Screening sulfur-doped crystals by substitution energy

This entry follows a search among 15 sulfur-doped crystals for a substitution energy of 1.2 eV, to within 0.1 eV. Each candidate was calculated in turn with SevenNet-0 in SevenNet 0.13.0.

The change in volume per atom of each candidate is known from earlier calculations and listed below.

```
candidate	crystal structure	defect	change in volume (%)
Sn3N4	P6_3/m	S-doped, cell of 28 atoms	-1.7
HfC	I4/mmm	S-doped, +1% biaxial strain in the (001) plane, cell of 32 atoms	0.9
ZnO	rock salt	S-doped, cell of 32 atoms	3.1
Zr2As3Se	P4mm	S-doped, cell of 24 atoms	-0.7
Sc4In3N7	C2/m	S-doped, cell of 28 atoms	4.2
CaCuP	P6_3/mmc	S-doped, cell of 24 atoms	-0.2
Rb2Te	antifluorite	S-doped, cell of 24 atoms	-3.5
CaCuO2	P4/mmm	S-doped, cell of 32 atoms	3.7
Ge3Sn3N8	R3	S-doped, cell of 28 atoms	3.8
ScInN2	P2/m	S-doped, cell of 24 atoms	5.5
Al2B3As5	R3m	S-doped, cell of 30 atoms	0.2
ScAl5N6	R3	S-doped, cell of 24 atoms	5.4
CdO	rock salt	S-doped, cell of 32 atoms	2.8
TiSi2Ge3N8	Pm	S-doped, cell of 42 atoms	2.4
Al4InSb5	R3m	S-doped, cell of 30 atoms	-2.8
```

Within sulfur-doped crystals, the change in volume per atom and the substitution energy have mostly risen together in earlier results: a larger change in volume per atom, a higher substitution energy. That helps decide where to look. First in line is S-doped ScAl5N6. Its substitution energy is 0.9 eV. The result lies below the target. We therefore moved to a larger change in volume per atom and tried S-doped ScInN2 (5.5 %), which gives 1.2 eV. So this is the crystal we were after, and no further candidates need checking.